We require a crystal, from 10 crystals of four elements, whose formation energy is -0.710 eV/atom (tolerance 0.100 eV/atom). Each candidate is calculated in turn with GPAW at the PBEsol level.

Known values of mean atomic mass for the candidates are as follows.

| candidate | mean atomic mass (u) |
|---|---|
| BaHfAl2O6 (P2_1/m) | 46.6 |
| MgZnCd3O5 (Cm) | 50.7 |
| Ta5VC3N3 (Imm2) | 86.1 |
| ScPb2BiO6 (Fm-3m) | 76.4 |
| CaTi2GeO6 (Fm-3m) | 30.4 |
| Ti2Mo2CN3 (Imm2) | 42.7 |
| Ti2Fe4SnC (P4/mmm) | 56.2 |
| Sb2As2Te3S3 (Cm) | 87.2 |
| PtIrSiGe (P4mm) | 122.0 |
| NaAg2SbTe4 (I-42m) | 108.9 |

Past results for crystals of four elements suggest that a higher mean atomic mass mostly means a higher formation energy, and this is used to guide the search. We began with MgZnCd3O5, which gives -1.406 eV/atom. This is below the target, so a crystal with a higher mean atomic mass was chosen next: ScPb2BiO6, whose mean atomic mass is 76.4 u. It gives -1.627 eV/atom. ScPb2BiO6 went the wrong way, against the expected trend. Evidently the mean atomic mass does not decide the matter alone. Next comes NaAg2SbTe4, chosen for its higher mean atomic mass of 108.9 u because the last result was too low, and it yields -0.119 eV/atom. The last two results, joined by a straight line, point to a mean atomic mass of about 96.2 u. Sb2As2Te3S3, with 87.2 u, is the closest remaining candidate and gives -0.091 eV/atom. Contrary to the rule of thumb, Sb2As2Te3S3 took the value further from the target, which shows that more than the mean atomic mass is involved. Being too high, this points towards a lower mean atomic mass. The candidate Ta5VC3N3, with a mean atomic mass of 86.1 u, gives -0.732 eV/atom. This crystal fits the target, and the search stops here.